**The mean nearest-neighbour distance of ZrHfO4 (I4_1/a) as a function of biaxial strain in the (001) plane**

The aim here is to find the biaxial strain in the (001) plane at which the mean nearest-neighbour distance of ZrHfO4 (I4_1/a) reaches 2.0560 Å, within 0.0009 Å. The calculations use PBEsol in SIESTA. Calculations were possible only at -1, -0.5, 0, +0.5 and +1 %.

Starting with 0 %, we get 2.0608 Å. The value so far is too high. Since stretching a crystal usually moves its atoms apart, the next setting should lie on the side that corrects this, so we try -1 %, which gives 2.0514 Å.

A straight line through the last two runs reaches the target at about -0.51 %. The nearest available setting is -0.5 %, which gives 2.0561 Å. The result is within the tolerance, so the search is complete after three runs in total.